Adjusting biaxial strain in the (100) plane to reach a target mean nearest-neighbour distance for WP2 (C2/m)

Which biaxial strain in the (100) plane gives WP2 (C2/m) a mean nearest-neighbour distance of 2.3847 Å, within 0.0010 Å? Each run is a PBEsol calculation in VASP 6.6.1. Calculations can be done at -2, -1, 0, +1 and +2 % only.

The first run, at 0 %, gives 2.3785 Å.
So far the result is too low. Because stretching a crystal usually moves its atoms apart, the search moves to +1 %. The result there is 2.3854 Å.
That lies close enough to the target of 2.3847 Å, and the search stops here after two runs.